AlB3N4 (Imm2): finding the pressure that gives a chosen lattice parameter a

Which pressure puts the lattice parameter a of AlB3N4 (Imm2) at 2.627 Å, within 0.001 Å? Calculations with r2SCAN+D4 in the unnamed plane-wave code settle it. Runs are only available at 0, 1.5, 3 and 4.5 GPa.

Starting at 0 GPa: 2.631 Å. Since pressure usually shortens the lattice parameters and the value so far is too high, 1.5 GPa is the next setting to try. It gives 2.627 Å. So the answer is 1.5 GPa, giving 2.627 Å for a target of 2.627 Å, found in two runs.